From a set of 12 crystals that contain zinc, a crystal with a maximum zone-centre phonon frequency without LO shift of 536.2 cm⁻¹, within 10.0 cm⁻¹, is to be found by successive vdW-DF-C09 calculations with SIESTA 5.4.2. The following table lists the candidates together with their mean nearest-neighbour distance, taken from earlier calculations.

| candidate | structure | mean nearest-neighbour distance (Å) |
|---|---|---|
| ScZnGe | P-62m | 2.624 |
| LiZnN | half-Heusler | 2.111 |
| ZnNiBi2 | P-3m1 | 2.658 |
| ZnCdTe2 | R3m | 2.712 |
| MgZn2O3 | I-4m2 | 1.978 |
| ZnO | wurtzite | 1.973 |
| ZnS | P6_3mc | 2.341 |
| Sc3ZnO | Pm-3m | 2.333 |
| ZnCl2 | R-3m | 2.463 |
| MgZn2SeS2 | P3m1 | 2.395 |
| Zn2CuO3 | P3m1 | 1.953 |
| Sc2Zn2S5 | P-3m1 | 2.489 |

Among crystals that contain zinc, a lower maximum zone-centre phonon frequency without LO shift has mostly been found together with a larger mean nearest-neighbour distance in earlier work. The selection is guided accordingly. The search begins with ZnCdTe2, for which a maximum zone-centre phonon frequency without LO shift of 177.6 cm⁻¹ is calculated. As the result is too low, LiZnN is calculated next, its mean nearest-neighbour distance of 2.111 Å being smaller. It yields 531.2 cm⁻¹. With this value, the target of 536.2 cm⁻¹ is reached, and this crystal was taken as the answer after two runs.